For KCl (rock salt), the density depends on the share of Cl replaced by Br. This search finds the share of Cl replaced by Br that gives a density of 2.317 g/cm³, within 0.040 g/cm³. The calculations are done with PET-OMAD-S in UPET. The available settings are limited to 0, 25, 50, 75 and 100 %.

A first calculation is made at 75 %. It returns 2.632 g/cm³. The result lies above the target. The direction of change is not yet known. The next run, at 25 %, gives 2.244 g/cm³. The target lies between the results at 25 % and 75 %. The next run is at 50 %, between these two settings. It gives 2.442 g/cm³. Between 25 % and 50 % there is no further setting to try. The target of 2.317 g/cm³ falls between their two results, but both miss the tolerance. The best available setting is 25 %, which gives 2.244 g/cm³. A linear estimate puts the target at roughly 34 %.